Which of 10 single layers has an effective electron mass of 0.38 mₑ, within 0.02 mₑ? Calculations in GPAW 26.7.0 with PBEsol answer this, one candidate after another.

For each candidate, earlier calculations provide the band gap. The table collects these values.

| candidate | band gap (eV) |
|---|---|
| AlGaAu2Te2Se2 | 0.39 |
| Mg2Br3F | 2.34 |
| AlGa2In3Te2Se4 | 1.43 |
| NaNbCl6 | 2.30 |
| InBr3 | 3.04 |
| CdS | 0.74 |
| LiSbBr4 | 2.00 |
| Ge3SnO4 | 2.36 |
| Ge2Sn2SeS7 | 0.80 |
| SiS2 | 1.57 |

Earlier results for single layers show a pattern. Those with a larger band gap mostly have a larger effective electron mass. This guides our choice among them. AlGa2In3Te2Se4 is the first candidate. It gives an effective electron mass of 0.18 mₑ. The value is too low. We therefore choose a crystal with a larger band gap. That crystal is LiSbBr4, with 2.00 eV. It gives 0.37 mₑ. This value is close enough to 0.38 mₑ. The search is complete after two runs.